This section seeks, among 10 crystals of 5 elements, one whose effective electron mass is 0.187 mₑ within 0.010 mₑ. Each candidate is calculated in turn with r2SCAN in GPAW.

For each candidate, the band gap is already known from earlier calculations and is given in the following table.

| candidate | band gap (eV) |
|---|---|
| CsKSnH6O6 (R3) | 4.3 |
| Zn2Cd2TeSe2S (Pmm2) | 1.1 |
| RbZn2BO3F2 (R32) | 4.0 |
| Al2GaInSb2As2 (Fmm2) | 0.6 |
| MgZrCdGeO6 (R3) | 3.7 |
| Mg3ZnCd4Te5Se3 (Pm) | 1.4 |
| Mg2ZnCd2Se2S3 (Cm) | 2.1 |
| Cs2SnI4BrCl (I4mm) | 0.8 |
| CsRbSnI5F (Imm2) | 1.0 |
| ZnCuAgGeS4 (I-4) | 0.7 |

Earlier results for crystals of 5 elements show that those with a larger band gap mostly have a larger effective electron mass. This guides the choice among the candidates.

The first candidate is CsKSnH6O6, with an effective electron mass of 0.429 mₑ. To bring the value down, the next candidate is Mg2ZnCd2Se2S3, whose band gap is smaller at 2.1 eV. The result is 0.198 mₑ. Too high a result points to a smaller band gap, and Mg3ZnCd4Te5Se3, at 1.4 eV, is calculated next, yielding 0.144 mₑ. After three runs, the search ends without a match. Going by the results so far and the rule that guided the search, the wanted crystal should have a band gap between 1.4 eV and 2.1 eV, yet none of the untried candidates falls in that range. The closest result was that of Mg2ZnCd2Se2S3, with 0.198 mₑ.